# The biaxial strain in the (010) plane at which In5As3P2 (Imm2) reaches a target volume per atom

Which biaxial strain in the (010) plane yields a volume per atom of 27.71 Å³ (within 0.05 Å³) for In5As3P2 (Imm2)? We answer with r2SCAN calculations in the unnamed plane-wave code. Runs are possible at -1, 0, +1 and +2 %, and at no other setting.

At 0 %, the first calculation yields 27.36 Å³. The current result is too low. We use the fact that stretching a crystal usually gives it more volume and choose +2 % as the next setting. This run gives 28.11 Å³. The last two runs, joined by a straight line, reach the target near +0.9 %. The run at +1 %, the nearest setting, returns 27.73 Å³. We accept this result, since it falls within the tolerance around the target 27.71 Å³. The search ends after three runs.

All runs from the steps above appear below, in the order of calculation.

\begin{tabular}{lr}
\hline
strain (\%) & volume per atom (Å³) \\
\hline
0 & 27.36 \\
2 & 28.11 \\
1 & 27.73 \\
\hline
\end{tabular}